Target density for InGaZnO4 (R3m): search over biaxial strain in the (0001) plane

This search targets a density of 6.45 g/cm³, within 0.01 g/cm³, for InGaZnO4 (R3m), varying the biaxial strain in the (0001) plane. All runs use PBEsol in VASP 6.6.1. Runs can be performed at -1.2, 0, +1.2 and +2.4 %, and at no other setting.

Run 1 is made at 0 % and gives 6.36 g/cm³. It is known that stretching a crystal usually lowers its density. As the value was too low, the search moved to −1.2 %, and the result was 6.44 g/cm³. This meets the target within the tolerance. In total, two runs were needed.